### Finding the biaxial strain in the (001) plane that gives Ca3PCl3 (Pm-3m) a chosen band gap

For Ca3PCl3 (Pm-3m), I searched for the biaxial strain in the (001) plane that gives a band gap of 1.37 eV within 0.01 eV, using calculations with LDA in CP2K. The settings available to me were -3, -1.5, 0, +1.5 and +3 %, and no others.

At 0 %, where I began, the value came out as 1.58 eV. Since the result was too high and a single run did not show the direction, I ran a second calculation at +1.5 %, which gave 1.61 eV.

The change was in the wrong direction, so I switched to -1.5 % on the opposite side and got 1.48 eV. A straight line through the last two runs reaches the target at about -4.0 %. The nearest setting I could use was -3 %, and it gave 1.37 eV. Because this result is within the tolerance of the target, I did not need any further runs.

Here are all the runs described above, in the order in which I carried them out.

```json
[
  {"strain (%)": 0, "band gap (eV)": 1.58},
  {"strain (%)": 1.5, "band gap (eV)": 1.61},
  {"strain (%)": -1.5, "band gap (eV)": 1.48},
  {"strain (%)": -3, "band gap (eV)": 1.37}
]
```